Among 10 crystals that contain vanadium, the one with a density of 9.19 g/cm³, within 0.20 g/cm³, was sought. The density was calculated for one candidate at a time with PET-MAD-S 1.6 in UPET. The following table gives the known mean atomic mass of every candidate.

\begin{tabular}{lr}
\hline
candidate & mean atomic mass (u) \\
\hline
Ti2VSiC2 (P6\_3mc) & 33.13 \\
LaV2InO8 (I-4m2) & 40.30 \\
Zr2NbV2Re (C2/m) & 93.91 \\
VAuO3 (R-3) & 59.18 \\
HfNb2VC4 (R3m) & 57.91 \\
VGe2Sb (R3m) & 79.49 \\
V3Au2TeS6 (P-62m) & 72.23 \\
V4MoSi3 (I4/mcm) & 48.00 \\
VW (Fd-3m) & 117.39 \\
Nb2VCN2 (P3m1) & 46.13 \\
\hline
\end{tabular}

In the search, use was made of the tendency, seen in earlier results for crystals that contain vanadium, of a higher mean atomic mass to go mostly with a higher density.

The search was begun with VW, for which 13.16 g/cm³ was obtained.

Too high a result led to the choice of a crystal with a lower mean atomic mass, namely VGe2Sb (79.49 u), which yielded 6.68 g/cm³.

A straight line through the last two results indicates a mean atomic mass near 94.17 u. Among those left, Zr2NbV2Re (93.91 u) is nearest and gave 8.77 g/cm³.

The search was concluded without a match. On the basis of the results obtained and the rule by which the search was guided, the sought crystal would be expected to have a mean atomic mass between 93.91 u and 117.39 u, but none of the remaining untried candidates falls in that range. The closest value found was that of Zr2NbV2Re, at 8.77 g/cm³.